**Finding the biaxial strain in the (0001) plane that gives GaBAsP (P3m1) the wanted mean nearest-neighbour distance**

The question here is at which biaxial strain in the (0001) plane the mean nearest-neighbour distance of GaBAsP (P3m1) reaches 2.144 Å, within 0.001 Å. We answer it with PBEsol calculations in VASP 6.6.1. The available settings are -2.4, -1.6, -0.8 and 0 %, and no others can be run.

Our first run is at 0 %, with a result of 2.155 Å. Given that stretching a crystal usually moves its atoms apart, and with the last value too high, the search moves on to -1.6 %. That run gives 2.144 Å. This is close enough to the target of 2.144 Å, which ends the search after two runs.